**Control of the density of BiSbTe2 (P3m1) through the biaxial strain in the (0001) plane**

Using PBE+D3(BJ) in the unnamed plane-wave code, we searched for the biaxial strain in the (0001) plane at which BiSbTe2 (P3m1) has a density of 7.752 g/cm³, within 0.010 g/cm³. Only -3.6, -2.4, -1.2 and 0 % are available as settings for the runs.

A first calculation at -2.4 % yields 7.668 g/cm³.

It is known that stretching a crystal usually lowers its density. The result so far was too low, so the next setting was -3.6 %. This gave 7.751 g/cm³. This lies within the tolerance, which ends the search after two runs.